# Search over the biaxial strain in the (001) plane for a specified mean nearest-neighbour distance in In4SbP3 (P-43m)

For In4SbP3 (P-43m), we look for the biaxial strain in the (001) plane giving a mean nearest-neighbour distance of 2.614 Å, accepting results within 0.002 Å. The calculations use PET-OMAD-S in UPET. The permitted settings are fixed at 0, +1.5, +3 and +4.5 %, and no other values can be requested.

We start at 0 %, which gives 2.595 Å.

At this point the result is too low. It is known that stretching a crystal usually moves its atoms apart, so the search moves to +3 %, obtaining 2.615 Å.

The result is close enough to 2.614 Å, and the search stops here after two runs.